**Adjusting isotropic strain to reach a target pressure in InSb (zinc blende)**

For InSb (zinc blende), the isotropic strain is varied until the pressure comes to 2.5 GPa within 0.2 GPa, with each run calculated by r2SCAN in the unnamed plane-wave code. The available settings are -3, -2.5, -2, -1.5, -1 and -0.5 %, and runs at settings in between are not possible.

At -1.5 %, the first result is 2.2 GPa. So far the result is too low. It is known that compressing the lattice raises the pressure. Following this, the search moves to -2.5 % and obtains 4.0 GPa. Next, -2 % is chosen because it lies between -2.5 % and -1.5 %, whose results enclose the target. It gives 3.0 GPa. No available setting gives a result within the tolerance. The target 2.5 GPa falls between the results for -2 % and -1.5 %, two neighbours, and -1.5 % comes closest at 2.2 GPa. Interpolating in a straight line gives about -1.69 %.

The table below lists every run described above, in the order in which it was made.

```
strain (%)  pressure (GPa)
-1.5                   2.2
-2.5                   4.0
-2                     3.0
```